### Finding a crystal with a given minimum direct gap among crystals that contain sulfur

We search 12 crystals that contain sulfur for one with a minimum direct gap of 2.30 eV, within 0.08 eV, computing candidates one by one with PBEsol+D3 in GPAW 26.7.0. The table below lists the volume per atom for each candidate, as known from earlier calculations.

\begin{tabular}{lrr}
\hline
candidate & structure & volume per atom (Å³) \\
\hline
CaSO4 & F-43m & 25.21 \\
GaIn5Se5S & P3m1 & 26.61 \\
ZnS & wurtzite & 18.70 \\
Zn2TeS & P3m1 & 22.73 \\
InBiS3 & R3c & 23.81 \\
LiS2ClO2 & Imm2 & 19.75 \\
Bi2S3 & R-3m & 24.50 \\
ZnS & P6\_3mc & 18.73 \\
Na3PS4 & I-43m & 20.15 \\
GaInS2 & P-3m1 & 23.01 \\
LiGaS2 & R3m & 17.33 \\
In2SeS & R3m & 26.27 \\
\hline
\end{tabular}

Among crystals that contain sulfur, a larger volume per atom has mostly gone with a smaller minimum direct gap in earlier results, and the search uses this as a guide.

1. We start with GaInS2, which gives 1.00 eV.
2. Too low. Moving to a smaller volume per atom, we try Na3PS4 (20.15 Å³) and get 2.04 eV.
3. The linear estimate from the last two results is a volume per atom of about 19.43 Å³. LiS2ClO2, with 19.75 Å³, is nearest among those left and gives 2.15 eV.
4. Below target, so we choose a smaller volume per atom. ZnS (P6_3mc) (18.73 Å³) gives 2.23 eV.

This crystal is the one sought, so the search ends after four runs.